This search varies the strain along [110] under uniaxial stress for K2HgO2 (I4/mmm). The target is a transverse strain of −0.079 %, give or take 0.020 %. The calculations use PBEsol in VASP 6.6.1. Calculations can be done for -1, -0.5, +0.5 and +1 % and for no other setting.

The first run, at −1 %, gives 0.158 %.

So far the result is too high. Since a crystal that is stretched in one direction usually shrinks across it, the next run uses −0.5 %. The result is 0.077 %.

A straight line through the two latest points suggests +0.46 %. Running at +0.5 %, as close as the settings allow, gives −0.074 %.

This is within the tolerance of the target, −0.079 %. The search ends here, after three runs.